At which strain along [0001] under uniaxial stress does the band gap of Al4In3As4P3 (R3m) come to 0.66 eV, within 0.01 eV? We answer this with calculations using LDA in CP2K. A relaxation with PBEsol precedes these calculations and fixes the structures. We restrict the calculations to the settings -1.6, -0.8, 0, +0.8 and +1.6 %, since the setup admits no others.

We begin with a run at 0 %. It gives 0.73 eV. This is too high, and one run does not show which way to go, so we make a second run at +1.6 %. It gives 0.59 eV. A straight line through the last two runs reaches the target at about +0.80 %. The nearest available setting is +0.8 %, and it gives 0.66 eV. With this result inside the tolerance around the target of 0.66 eV, the search concludes after three runs.